Task: find the biaxial strain in the (001) plane that gave TaW7 (C2/m) a mean nearest-neighbour distance of 2.699 Å, to within 0.003 Å. The calculations were done with PBE in CP2K. Calculations were limited to the settings -2.25, -1.5, -0.75 and 0 %.

Starting at 0 %, we found 2.740 Å. Given a value that was too high, and given that stretching a crystal usually moves its atoms apart, the search moved to -0.75 %. The calculation returned 2.726 Å.

From the last two runs, a linear estimate put the target at about -2.20 %. The nearest setting we could use was -2.25 %. It gave 2.692 Å. The target lay between the results at -2.25 % and -0.75 %, so the next run was made at -1.5 %, between the two. It gave 2.709 Å. The runs for -2.25 % and -1.5 %, neighbours among the available settings, lay on either side of 2.699 Å. Both were outside the tolerance, so no setting was found. The nearer result was 2.692 Å for -2.25 %. Along a straight line between the two results, the target would have been reached at about -1.94 %.

Each of the runs above appears in the table below, listed in the order of calculation.

```
strain (%),mean nearest-neighbour distance (Å)
0,2.740
-0.75,2.726
-2.25,2.692
-1.5,2.709
```